This workflow looks for the pressure that brings the volume per atom of SiGe2C (P-6m2) to 21.06 Å³, with a tolerance of 0.08 Å³. The calculations use r2SCAN+D3(BJ) in GPAW 26.7.0. No run can be made at settings other than 0, 0.5, 1 and 1.5 GPa.

The starting point is 0 GPa, and the result there is 21.90 Å³. The next setting follows from the fact that pressure lowers the volume per atom. Since the value so far is too high, the run is made at 1 GPa, and the result is 20.59 Å³. A straight line through the last two runs reaches the target at about 0.64 GPa. The nearest available setting is 0.5 GPa, which gives 21.05 Å³. The search is complete after three runs, because this value is within the tolerance.

The table below lists every run described above, in the order in which it was made.

| pressure (GPa) | volume per atom (Å³) |
|---|---|
| 0 | 21.90 |
| 1 | 20.59 |
| 0.5 | 21.05 |